Finding a target formation energy among crystals that contain tin

Which of 11 crystals that contain tin has a formation energy of -2.672 eV/atom, within 0.100 eV/atom? To find out, the formation energy is calculated for one candidate at a time with WC in SIESTA.

From earlier calculations, we know the volume per atom of each candidate. The values are collected in the table below.

```
candidate    structure  volume per atom (Å³)
KLaSn2O6        P4/mmm                  13.8
NiCuAgSn         F-43m                  14.9
Hf2TiSnO8        I-42m                  10.9
Mg2Ge3Sn3O8         Pm                  14.5
HfSnO4            Cmmm                  12.5
Cu2SnTe3          Imm2                  28.8
Na2SnBi5        I4/mmm                  29.5
BaSnB2O6           R-3                  13.0
Sn2SeS3           R-3m                  24.3
CuSn4             Ccce                  23.9
BaSrTiSnO6        Pmmm                  13.1
```

The choice of candidates is guided by what earlier results show for crystals that contain tin, namely that those with a larger volume per atom mostly have a higher formation energy. For the first candidate, Na2SnBi5, the formation energy is found to be -0.154 eV/atom. Because the last value is too high, the next candidate should have a smaller volume per atom. NiCuAgSn, at 14.9 Å³, is chosen and yields 0.089 eV/atom. The calculation for NiCuAgSn goes against the rule of thumb, since the result moved away from the target. Other factors besides the volume per atom matter, but we continue the search. Being above the target, the result points toward a smaller volume per atom, so we calculate Hf2TiSnO8 (10.9 Å³) and find -2.973 eV/atom. A linear estimate from the last two results places the target at a volume per atom of roughly 11.3 Å³. Among those left, HfSnO4, with 12.5 Å³, is nearest, and its result is -2.613 eV/atom. Because this result meets the target of -2.672 eV/atom within the tolerance, this crystal is the one the search was after.